The aim is to find the biaxial strain in the (001) plane at which VCoSi (half-Heusler) has a minimum direct gap of 1.00 eV, within 0.02 eV. Method: WC in PySCF 2.15.1. Atomic positions and cells were first relaxed with PBEsol. The available settings are -3, -2, -1 and 0 %, and no others can be run.

At -3 % the result is 0.71 eV.

Starting at the extreme setting left a value that is too low. Every remaining setting lies on one side. The next run uses -1 % and gives 0.94 eV.

The step helped but not enough. Going further, to 0 %, gives 1.04 eV.

The search ends without a match. The target of 1.00 eV falls between the results for -1 % and 0 %, which are adjacent settings, and both miss the tolerance. 0 % comes closest at 1.04 eV. Linear interpolation puts the target near -0.4 %.